Here the question is at which biaxial strain in the (0001) plane the density of Ba2TlPCl2 (P-6m2) comes to 4.436 g/cm³ (within 0.010 g/cm³). Calculations with r2SCAN in VASP provide the answer. Runs are available at 0, +1.5, +3 and +4.5 % and at no other settings.

At 0 %, the starting point, the result is 4.613 g/cm³.

The value so far is too high. Since stretching a crystal usually lowers its density, the next run moved to +3 %, which gave 4.430 g/cm³.

This is within the tolerance of the target value, so the search ends here after two runs.

For exactly 4.436 g/cm³, interpolating between the runs gives a setting of about +2.90 %.